Which of the crystals that contain bromine has the formation energy we want?

Which of 8 crystals that contain bromine has a formation energy of -1.65 eV/atom, within 0.07 eV/atom? I calculate the formation energy with rev-vdW-DF2 in CP2K 2026.2, one candidate at a time. I list the known mean atomic mass for each candidate here.

```
candidate	structure	mean atomic mass (u)
Bi4Se4I3Br	Pm	134.37
Cs2BaSnBr2Cl4	I4/mmm	82.35
K2Ca2BrCl5	Cmmm	41.55
SrCaBrCl3	R3m	52.33
NaInBr4	R-3m	76.24
SrCaBr3Cl	R3m	67.14
CsRbCd2Br6	Fm-3m	92.26
Bi4Se4IBr3	Pm	126.53
```

For crystals that contain bromine, a higher mean atomic mass has mostly gone with a higher formation energy in earlier results, and this guides my choice. I start with SrCaBrCl3. The calculation gives -2.57 eV/atom. The result is below the target. I therefore choose CsRbCd2Br6, with a higher mean atomic mass of 92.26 u, and get -1.48 eV/atom. By a straight line through the two latest results, the target should lie at a mean atomic mass near 86.03 u. The remaining crystal closest to this is Cs2BaSnBr2Cl4 (82.35 u). Its result is -1.96 eV/atom. After three runs, I have not found the crystal I am looking for. The results so far and the rule that guided the search put its mean atomic mass between 82.35 u and 92.26 u, but none of the candidates I have not yet tried falls in that range. The closest result was for CsRbCd2Br6, at -1.48 eV/atom.